Which strain along [100] under uniaxial stress gives TiMoN (I4_1md) a transverse strain of 0.637 %, within 0.100 %? To find out, we calculate the transverse strain with PBEsol in VASP at several settings. The choice is restricted to -2.4, -1.2, +1.2 and +2.4 %, since these are the only settings at which a run can be made.

Our first calculation is made at −2.4 %. It gives 1.246 %. So far the value is too high. Physics gives a clear hint here: a crystal that is stretched in one direction usually shrinks across it. Following that hint, we move to +1.2 % and obtain −0.389 %.

By a straight-line estimate from the two latest runs, we need about −1.1 %. The closest setting is −1.2 %, which gives 0.615 %. The search is finished, since this value is close enough to 0.637 %. It took three runs.